Matching the density of InBN2 (R3m) to a target by changing the pressure

At which pressure does the density of InBN2 (R3m) reach 6.06 g/cm³, within 0.01 g/cm³? We answer this with PBE calculations in VASP 6.6.1. Runs are possible only at 0, 2, 4 and 8 GPa.

We start at 0 GPa. The result is 5.92 g/cm³.

The value so far is too low. Since pressure raises the density, the next setting is 2 GPa. It gives 6.00 g/cm³.

A straight line through the last two runs reaches the target at about 3.5 GPa. The nearest available setting is 4 GPa. It gives 6.07 g/cm³.

This is within the tolerance, so the search ends.